The aim of this part of the work was to locate the biaxial strain in the (11-20) plane for which the strain normal to the plane of CdTe (wurtzite) equals -2.315 % within a tolerance of 0.200 %. The calculations were carried out with SevenNet-l3i5+D3(BJ) in SevenNet. Since runs are possible only at -2, -1, +1 and +2 %, the answer is restricted to these values.

Starting at +1 %, we obtain -1.205 %. It is known that a crystal that is stretched in a plane usually gets thinner across it. As the current result was too high, this pointed to +2 % as the next setting, and the run there gave -2.332 %. The result is thus within the tolerance, and the search concluded after two runs in total. Interpolation between the existing runs indicates that exactly -2.315 % corresponds to a setting of about +1.98 %.